# Which share of Si replaced by Sn gives SiGe (wurtzite) the mean nearest-neighbour distance we want?

For SiGe (wurtzite), which share of Si replaced by Sn gives a mean nearest-neighbour distance of 2.4606 Å, within 0.0080 Å? I find out by running r2SCAN calculations in the unnamed code. Runs are available at 0, 33.3, 50, 83.3 and 100 % and at no other setting.

I start at 0 % and get 2.3963 Å. Because the first setting was already the last one available in its direction, a value that is too low leaves me with one side to search. I pick 33.3 % and obtain 2.4360 Å. I fit a straight line to the last two runs and read off about 54 %. The run at 50 %, the nearest available setting, gives 2.4567 Å. That is close enough to 2.4606 Å, and the search ends.